## Search over share of Sn replaced by Hf for a target density in CaSnO3 (Pnma)

This search looks for the share of Sn replaced by Hf that brings the density of CaSnO3 (Pnma) to 7.291 g/cm³ within 0.080 g/cm³. All runs use LDA in VASP 6.6.1. The available settings were limited to 0, 25, 50, 75 and 100 %.

Starting at 75 %, the calculation gives 6.887 g/cm³. This is too low, and one run does not show which way to go, so a second run is made at 50 %. It gives 6.493 g/cm³. The wrong direction was taken, so 100 %, on the other side, is tried next. It yields 7.279 g/cm³. With this value inside the tolerance, the search stops after three runs.